Search over strain along [010] under uniaxial stress for a chosen uniaxial stress of VPb2SbO6 (Pmm2)

For VPb2SbO6 (Pmm2), the strain along [010] under uniaxial stress is varied until the uniaxial stress reaches −1.59 GPa within 0.20 GPa. All runs use SevenNet-0 in SevenNet. The workflow accepts -1, -0.5, +0.5 and +1 % as settings and no others.

Starting at +1 %, the run returns 1.65 GPa.

It is known that more stretching needs more tensile stress. As the value so far is too high, +0.5 % is the appropriate next setting. It yields 0.83 GPa.

Drawing a straight line through the last two results puts the target near −0.98 %. The next run uses −1 % and gives −1.68 GPa.

The target of −1.59 GPa is met within the tolerance after three runs.